Task: among 15 crystals of space group Cm, find one with a band gap of 0.5 eV ± 0.1 eV. Candidates are calculated one by one with HSE06@PBE in GPAW 26.7.0. The calculations used structures previously relaxed with PBE+D3(BJ).

Already available for all candidates is the mean atomic mass:

<table>
<tr><th>candidate</th><th>mean atomic mass (u)</th></tr>
<tr><td>Al4Ga2Tl6Se9S3</td><td>95.0</td></tr>
<tr><td>ZrHf2TeSeS4</td><td>87.0</td></tr>
<tr><td>Zr2CdHgP3Cl3</td><td>69.5</td></tr>
<tr><td>CaMgBr2Cl2</td><td>49.2</td></tr>
<tr><td>HgSnSe2</td><td>119.3</td></tr>
<tr><td>AlGaInSe2S</td><td>66.9</td></tr>
<tr><td>Al2GaSe2S</td><td>52.3</td></tr>
<tr><td>Sn5Se7S3</td><td>82.8</td></tr>
<tr><td>Al6Se5S</td><td>49.1</td></tr>
<tr><td>Hf4Se5S3</td><td>100.4</td></tr>
<tr><td>Hf2Se3S</td><td>104.3</td></tr>
<tr><td>Ga6TeSe2S3</td><td>66.7</td></tr>
<tr><td>SiGeP2</td><td>40.7</td></tr>
<tr><td>AlInSe2</td><td>74.9</td></tr>
<tr><td>Bi3SbTe5Se</td><td>146.6</td></tr>
</table>

Earlier results for crystals of space group Cm show that those with a higher mean atomic mass mostly have a smaller band gap. This trend, which holds for crystals of space group Cm, was used to guide the choice.

1. For SiGeP2, taken first, the band gap is found to be 0.8 eV.
2. Since the result is too high, Al6Se5S follows, its mean atomic mass being higher at 49.1 u. It gives 1.9 eV.
3. Contrary to expectation, Al6Se5S lies further from the target. So the mean atomic mass alone does not decide the outcome, and the search goes on. To bring the value down, Sn5Se7S3 is calculated (mean atomic mass 82.8 u, higher): 1.2 eV.
4. From a straight line through the latest two points, a mean atomic mass of about 116.5 u is expected. HgSnSe2 (119.3 u) is calculated next: 0.5 eV.

This result meets the target of 0.5 eV, so the crystal sought has been found, after four runs.